Search among films with (110) faces that contain gold for a target surface energy

Which of 12 films with (110) faces that contain gold has a surface energy of 1.504 J/m², within 0.050 J/m²? Candidates are calculated one after another with PBE in VASP.

The mean nearest-neighbour distance of each candidate is known from earlier calculations and is listed below.

| candidate | crystal structure | film | mean nearest-neighbour distance (Å) |
|---|---|---|---|
| LuInAu2(110) | Heusler | 7.4 Å | 2.9780 |
| InAuSn(110) | I4mm | 9.3 Å | 2.8588 |
| CuAu(110) | P4/mmm | 10.1 Å | 2.7081 |
| AgAu(110) | P4/mmm | 10.3 Å | 2.8876 |
| Fe2CoAu(110) | Pmmm | 8.7 Å | 2.4913 |
| CsNaAu2(110) | P4/mmm | 5.6 Å | 3.1453 |
| Zn2CoAu(110) | P4/mmm | 4.4 Å | 2.4996 |
| Ni2AuIr(110) | Pmmm | 4.3 Å | 2.5475 |
| NiAu(110) | P4/mmm | 8.3 Å | 2.6164 |
| Al2Au(110) | antifluorite | 8.6 Å | 2.6260 |
| TiCoAuMo(110) | P4mm | 9.0 Å | 2.5287 |
| InAu(110) | P4/mmm | 13.4 Å | 2.9793 |

Earlier results for films with (110) faces that contain gold show that those with a larger mean nearest-neighbour distance mostly have a lower surface energy. This is used to guide the choice of candidates.

First, CsNaAu2(110) is calculated. Its surface energy is 0.152 J/m². Too low. A smaller mean nearest-neighbour distance is chosen next, that of Ni2AuIr(110) (2.5475 Å), which yields 1.552 J/m². This matches 1.504 J/m² within the tolerance, so the search is concluded with this crystal.